For 11 crystals that contain antimony, the aim is to find one with a band gap of 0.30 eV (tolerance 0.05 eV). The band gap was obtained one candidate at a time, using LDA in Elk. Geometries were taken from a previous relaxation with PBEsol. Already known for each candidate is the mean atomic mass, as listed here:

| candidate | structure | mean atomic mass (u) |
|---|---|---|
| Ga2SbP | P3m1 | 73.0 |
| Na3SbSe4 | I-43m | 63.3 |
| AlSb | zinc blende | 74.4 |
| Al3Sb2As | I-4m2 | 66.6 |
| BSb | zinc blende | 66.3 |
| AlBSbAs | P3m1 | 58.6 |
| ScNiSb | half-Heusler | 75.1 |
| KAg2Sb | Heusler | 94.1 |
| YAgSb2 | P4/nmm | 110.1 |
| KSbO3 | R-3 | 41.8 |
| LaAgSb2 | P4/nmm | 122.6 |

Previous results on crystals that contain antimony were used as a guide. For these, a higher mean atomic mass has mostly been accompanied by a smaller band gap.

For LaAgSb2, taken as the first candidate, 0.00 eV is obtained.

The value is too low. A candidate with a lower mean atomic mass, YAgSb2 at 110.1 u, was calculated next and yields 0.00 eV.

This is too low, so a crystal with a lower mean atomic mass is taken next: KAg2Sb, with a mean atomic mass of 94.1 u. It gives 0.00 eV.

As the result is below the target, AlSb was chosen next for its lower mean atomic mass (74.4 u). This gives 1.15 eV.

This is too high, so a crystal with a higher mean atomic mass is taken next: ScNiSb, with a mean atomic mass of 75.1 u. It gives 0.28 eV.

The search therefore stops here, since this is the crystal that was sought.